The task is to find the share of Nb replaced by Ta at which Nb2AsP (Cm) has a density of 8.33 g/cm³, to within 0.20 g/cm³. The calculations use r2SCAN in VASP. Only the following settings are available for runs: 0, 25, 50, 75 and 100 %.

The run at 0 % comes first and gives 7.24 g/cm³.

An initial calculation at the limit of the range gave a value below the target. Only settings in one direction are therefore left, and 50 % follows with 9.47 g/cm³.

The linear estimate from the last two runs is about 24 %. The nearest setting we can use is 25 %, and it yields 8.35 g/cm³.

That is within the tolerance, and the search is complete.